**Search over share of S replaced by Se for a chosen entropy at 298 K of BaS (rock salt)**

We want the share of S replaced by Se at which BaS (rock salt) has an entropy at 298 K of 41.02 J/(K·mol of atoms), to within 0.30 J/(K·mol of atoms). To find it we run PBEsol in VASP at several settings. The setup allows runs at 0, 25, 50, 75 and 100 % and at nothing in between.

We start at 100 % and get 45.63 J/(K·mol of atoms). The first run sat at one end of the available range and came out too high, so only settings on one side remain. The next run uses 75 % and gives 44.27 J/(K·mol of atoms).

The linear estimate from the two latest results is about 15 %. At 25 %, the nearest available setting, the result is 41.14 J/(K·mol of atoms). That is close enough to 41.02 J/(K·mol of atoms) to count, so the search ends after three runs.